### Finding the strain along [010] under uniaxial stress at which MnFe2CoNi8 (Pmm2) reaches a target uniaxial stress

For MnFe2CoNi8 (Pmm2), the question was which strain along [010] under uniaxial stress would bring the uniaxial stress to -4.0 GPa, within 0.4 GPa. Runs with PBE in VASP were made to settle it. Only -2.4, -1.2, +1.2 and +2.4 % were open to calculation, so the answer had to be chosen from among these values.

Starting at +1.2 %, we found 2.1 GPa. Given a value that was too high, and given that more stretching needs more tensile stress, the search moved to -2.4 %. The calculation returned -3.9 GPa. With the result inside the tolerance around the target of -4.0 GPa, the search finished after two runs.